Extinction coefficient at 589 nm among crystals of space group C2

Problem: find one of 8 crystals of space group C2 with an extinction coefficient at 589 nm of 3.1, allowing 0.1. Calculations use PBEsol in VASP, one candidate at a time.

The band gap of each candidate is known from earlier calculations and is listed below.

```json
[
  {"candidate": "W2Mo4Si3", "band gap (eV)": 0.00},
  {"candidate": "Sc2In2As3F3", "band gap (eV)": 0.17},
  {"candidate": "CuAsN2", "band gap (eV)": 0.00},
  {"candidate": "NaAl2Ag3B2S8", "band gap (eV)": 2.12},
  {"candidate": "Sc2In2P3F3", "band gap (eV)": 0.36},
  {"candidate": "Mg3BeGe4P8", "band gap (eV)": 0.96},
  {"candidate": "Sc2In2N3F3", "band gap (eV)": 1.72},
  {"candidate": "Lu2NbVO8", "band gap (eV)": 2.61}
]
```

In earlier results for crystals of space group C2, crystals with a larger band gap mostly have a lower extinction coefficient at 589 nm. This rule, which applies to crystals of space group C2, directs the search.

1. The first candidate is Lu2NbVO8. Its extinction coefficient at 589 nm comes out as 0.0.
2. The result is below target, so a smaller band gap is called for. W2Mo4Si3 has 0.00 eV and comes out at 3.1.

Since this agrees with the target 3.1, the crystal sought has been found.